Calculations with revTPSS in VASP serve to find the thickness of a film with (0001) faces that brings the band gap of MgSiO3 (R-3) to 4.104 eV, to within 0.005 eV. Structural relaxation preceded these calculations and used r2SCAN. Calculations are available only at 4.6, 9.1, 13.7 and 18.3 Å, so the answer must be chosen from these settings.

A first calculation at 4.6 Å yields 3.329 eV.

The value from the first run, made at a limiting setting, falls below the target. The search therefore continues on the only side left, where 13.7 Å gives 4.104 eV. This meets the target of 4.104 eV within the tolerance, and no further runs are needed.